I wanted to find the pressure at which CsPbI3 (cubic perovskite) has a density of 5.274 g/cm³ (tolerance 0.040 g/cm³), so I ran Quantum ESPRESSO with PBE at several settings. Any run I do has to be at one of 0, 1, 2, 3 and 4 GPa, as no other settings are possible.

My first run, at 4 GPa, gave 5.446 g/cm³. The value so far was too high. Since pressure raises the density, I knew which side to go to, and the next run at 3 GPa gave 5.268 g/cm³.

Close enough to the target, so I stopped here. Exactly 5.274 g/cm³ should be reached near 3.03 GPa, interpolating between the results.